# Finding a match for a specified volume per atom among crystals that contain phosphorus

The goal was to identify which of 10 crystals that contain phosphorus has a volume per atom of 8.74 Å³ to within 0.70 Å³. For this purpose, the volume per atom was calculated with SevenNet-0 in SevenNet, one candidate after another.

The mean atomic mass of each candidate is already known and is listed in the following table.

\begin{tabular}{lr}
\hline
candidate & mean atomic mass (u) \\
\hline
CaIn2SbP (P6\_3mc) & 84 \\
B4AsPN2 (Pm) & 22 \\
Al2Ga4PN5 (P3m1) & 36 \\
In6As5P (Cm) & 91 \\
Ga2PN (R3m) & 46 \\
AlGa3InP5 (Imm2) & 51 \\
CrP (Pnma) & 41 \\
Ga2In3As2P3 (R3m) & 73 \\
In4BP5 (Cm) & 62 \\
AlGa2P3 (I-4m2) & 43 \\
\hline
\end{tabular}

Among crystals that contain phosphorus, earlier results indicate that a higher mean atomic mass is mostly accompanied by a larger volume per atom. This relation was used to select the next candidate.

The first candidate, Ga2In3As2P3, gives a volume per atom of 25.33 Å³. As the value lies above the target, the search continued with B4AsPN2, which has a lower mean atomic mass of 22 u and gives 9.05 Å³. With agreement within the tolerance, this crystal is the one sought, found after two runs.